At which strain along [100] under uniaxial stress does the minimum direct gap of Mg2ZnCdSe4 (Pm) reach 1.56 eV, within 0.01 eV? I answer this question with calculations using PBE in Quantum ESPRESSO 7.5. Calculations are available only at the following settings: -2, -1, 0, +1 and +2 %.

I started the search at 0 %, where the value comes out as 1.48 eV. Being below the target, this result calls for a second run to establish the direction. At −1 % I obtain 1.52 eV.

From the last two runs, a linear estimate puts the target at roughly −2.0 %. At −2 %, the nearest available setting, the result is 1.56 eV. With this result inside the tolerance, no further runs are needed. The search took three runs.

The table below lists all the runs described above, in the order in which I made them.

| strain (%) | minimum direct gap (eV) |
|---|---|
| 0 | 1.48 |
| −1 | 1.52 |
| −2 | 1.56 |